Picking a crystal by minimum direct gap among crystals of three elements

I wanted one of 16 crystals of three elements with a minimum direct gap of 1.61 eV, within 0.10 eV. The candidates were calculated one by one with vdW-DF3-opt2 in Quantum ESPRESSO.

Here is the volume per atom for each candidate, taken from earlier calculations:

\begin{tabular}{lrr}
\hline
candidate & structure & volume per atom (Å³) \\
\hline
InAlSb2 & Pmn2\_1 & 32.4 \\
NaIO3 & P6\_3 & 16.0 \\
Zn2HgS3 & Imm2 & 21.4 \\
AlInP2 & Pmn2\_1 & 23.2 \\
InAgO2 & P6\_3/mmc & 14.9 \\
Ge3Te2Se & P3m1 & 25.8 \\
ZnMoO4 & I4\_1/a & 11.2 \\
GaInO3 & P6\_3/mmc & 11.7 \\
NaNbO3 & P4mm & 12.5 \\
Cd2SiO4 & I4/mmm & 10.6 \\
MgMoO4 & I4\_1/a & 10.9 \\
AlGeTe3 & P-31m & 29.8 \\
Ga4AsP3 & P-43m & 21.1 \\
NaGaS2 & I-42d & 22.6 \\
Li2HfF6 & P-31m & 11.0 \\
Zn2CdS3 & Imm2 & 21.3 \\
\hline
\end{tabular}

The earlier results for crystals of three elements point to a trend: a larger volume per atom mostly goes along with a smaller minimum direct gap. That's what guides the choice here.

I started with InAgO2, which gives 0.96 eV.

That's below the target. Next is GaInO3, whose volume per atom is smaller at 11.7 Å³, and it gives 1.63 eV.

This crystal fits 1.61 eV, which means the search is over after two runs.